Calculations with MACE-MPA-0 in MACE are used to search 14 crystals that contain lead for one whose formation energy comes to -0.44 eV/atom, allowing a deviation of 0.10 eV/atom, with one candidate calculated at a time.

The table below gives the volume per atom of the candidates, taken from earlier calculations.

```
candidate	volume per atom (Å³)
BaTi2PbS6 (P4/mmm)	22.0
HfSi3PbO9 (P-6c2)	14.2
Ge3Sn2Pb3 (P3m1)	33.2
SiPb3O8 (Cmmm)	12.8
Ti2SnPbO6 (Fm-3m)	12.4
GePb4 (R-3m)	38.1
RuSnPb2O6 (Pmm2)	13.7
Si2Pb (P3m1)	26.9
Pb2TeSe (P2/m)	32.8
MgPbSeS (P3m1)	31.5
ZnPb3Se2S2 (Cm)	33.0
TiCu2PbO4 (I-4m2)	13.2
Pb5SeS4 (Immm)	27.9
HfTi2Pb3O9 (Pmm2)	13.9
```

Earlier results for crystals that contain lead show that those with a larger volume per atom mostly have a higher formation energy, and this trend guides the choice of candidates.

Starting with HfSi3PbO9, the calculation gives a formation energy of -2.92 eV/atom. This falls short of the target, and the search therefore turns to a crystal with a larger volume per atom, namely GePb4 (38.1 Å³). Its result is 0.29 eV/atom. A linear estimate from the two latest results gives a volume per atom of about 32.7 Å³ for the target, and Pb2TeSe, which at 32.8 Å³ comes nearest among the remaining crystals, gives -0.49 eV/atom. With this result, the crystal in question is identified as the one that was sought, after three runs in total.